Among 12 crystals that contain calcium, which one reaches a bulk modulus of 33 GPa, within 6 GPa? We calculate the bulk modulus with r2SCAN in the unnamed plane-wave code, candidate by candidate.

The formation energy of every candidate is known from earlier calculations. Here they are.

| candidate | formation energy (eV/atom) |
|---|---|
| CaGeO3 (cubic perovskite) | -2.42 |
| Ca3TaO4 (Pm-3m) | -2.55 |
| CaSn3Se3S (Pm-3m) | -0.89 |
| Ba3CaTi4O12 (Im-3m) | -3.39 |
| CaRuO3 (cubic perovskite) | -1.93 |
| SrCaTe2 (P4/mmm) | -1.96 |
| Ca2ScBiO6 (R-3) | -2.65 |
| SrCa2F6 (P-3m1) | -4.23 |
| Ca3In2 (P4/mbm) | -0.49 |
| Ca4BiAsO (I4mm) | -1.84 |
| CaPd (CsCl type) | -0.66 |
| Ca2Mg4Te5S (C2/m) | -1.34 |

Earlier results on crystals that contain calcium help here. Where the formation energy is higher, the bulk modulus is mostly lower. The next candidate is chosen on this basis. Starting with Ca2Mg4Te5S, we obtain 48 GPa. The result is too high. CaSn3Se3S has a higher formation energy, namely -0.89 eV/atom. It comes out at 54 GPa. The rule of thumb does not hold for CaSn3Se3S. Its result moved away from the target. Clearly, the formation energy is not the only factor. We are above the target. We pick a crystal with a higher formation energy. That is Ca3In2, with -0.49 eV/atom, and it gives 32 GPa. That crystal meets the target of 33 GPa. The search ends after three runs.